The question is which biaxial strain in the (0001) plane brings the volume per atom of AlGaIn2O6 (P-6m2) to 11.505 Å³, within 0.020 Å³. Calculations with PBE in VASP answer it. The available settings are -1, 0, +1 and +2 %. No others can be run.

At 0 %, the first result is 11.634 Å³.
The value so far is too high. It is known that stretching a crystal usually gives it more volume. This points to -1 %. The run there gave 11.499 Å³.
This is within the tolerance. The search ends.